Using RPBE in PySCF, we look for the biaxial strain in its plane that brings the band gap of WMoS4 (single layer) to 1.81 eV, within 0.01 eV. Before these calculations, the structures had been relaxed with another method, PBE. Keep in mind that the settings are fixed in advance. Only -1.5, -0.75, 0, +0.75 and +1.5 % can be used.

We start at 0 %. This gives 1.68 eV. We are below the target, but one run cannot tell us the direction. A second run at +1.5 % gives 1.33 eV. A linear estimate from the last two runs puts the target near -0.56 %. The nearest setting we can use is -0.75 %. It gives 1.82 eV. With this result close enough to 1.81 eV, the search ends after three runs.